Using GFN1-xTB in tblite, candidates among 12 crystals that contain gallium are calculated one by one until one has a mean nearest-neighbour distance within 0.02 Å of 1.93 Å.

The table gives the known mean atomic mass of the candidates:

| candidate | structure | mean atomic mass (u) |
|---|---|---|
| Al4Ga3As3P4 | R3m | 47.6 |
| BeGa2O4 | P2_1/m | 30.4 |
| Ga5InAs6 | Cm | 76.1 |
| Ga2InP3 | Cmc2_1 | 57.9 |
| Al2GaAs2P | Cm | 50.8 |
| AlGa2In2P5 | I-4m2 | 55.1 |
| AlGa3InAsP4 | Cm | 55.0 |
| Al3Ga4As7 | C2 | 63.2 |
| Ga2O3 | R-3c | 37.5 |
| Al2GaAsP2 | Imm2 | 43.4 |
| Ga5SbAs4 | Cm | 77.0 |
| AlGa4InAs3P3 | P1 | 61.5 |

Since earlier results for crystals that contain gallium mostly pair a higher mean atomic mass with a larger mean nearest-neighbour distance, this trend directs the search.

Candidate one, Al2GaAs2P, has a mean nearest-neighbour distance of 2.40 Å. Too high. Next is BeGa2O4, chosen for its lower mean atomic mass of 30.4 u, and it gives 1.76 Å. Next comes Ga2O3, whose mean atomic mass of 37.5 u is nearest to 35.8 u, where a straight line through the last two results reaches the target. It gives 1.93 Å. Ga2O3 meets the target with 1.93 Å, after three runs.